Adjustment of biaxial strain in the (001) plane to meet a volume per atom specification for SnSiO4 (Cmmm)

This memo reports a search for the biaxial strain in the (001) plane at which SnSiO4 (Cmmm) has a volume per atom of 9.75 Å³, to within 0.02 Å³. All runs use PBE+D3(BJ) in CP2K. Runs are available only at -3, -2, -1 and 0 %.

At 0 %, the starting point, the result is 10.15 Å³. Current result: too high. It is known that stretching a crystal usually gives it more volume. That points to -2 %, which gives 9.88 Å³.

From the last two points, a linear estimate places the target at about -3.0 %. The run at -3 %, the closest setting, returns 9.76 Å³. Since this is within tolerance, the search ends after three runs.

The table below gives every run from this memo, in order of execution.

| strain (%) | volume per atom (Å³) |
|---|---|
| 0 | 10.15 |
| -2 | 9.88 |
| -3 | 9.76 |